One of 9 crystals of three elements is wanted whose elastic constant C44 is 154.5 GPa within 6.0 GPa. The elastic constant C44 comes from PET-OMAD-S runs in UPET 0.3.1, one crystal per run. The mean nearest-neighbour distance of each candidate is known from earlier calculations:

```
candidate          mean nearest-neighbour distance (Å)
GaAlN2 (I-42d)                                    1.91
Ta3InC (Pm-3m)                                    2.32
Ta4C3N (Pm-3m)                                    2.21
YGa2N3 (I-4m2)                                    2.02
AlInO3 (R3c)                                      1.93
La2Sc2Si3 (P-6m2)                                 2.68
ZrW2N3 (P-3m1)                                    2.15
Al2GaSb3 (I-4m2)                                  2.66
Ge2SnPb3 (P3m1)                                   2.76
```

The mean nearest-neighbour distance serves as a guide here, since earlier results for crystals of three elements show that a larger mean nearest-neighbour distance mostly comes with a lower elastic constant C44. We start with Ge2SnPb3 and obtain 10.5 GPa. The value falls short of the target, so the next candidate has a smaller mean nearest-neighbour distance. YGa2N3, at 2.02 Å, gives 13.1 GPa. The result is below the target. We move to a smaller mean nearest-neighbour distance and take GaAlN2 (1.91 Å), which gives 150.7 GPa. This crystal is the one sought, and the search ends here.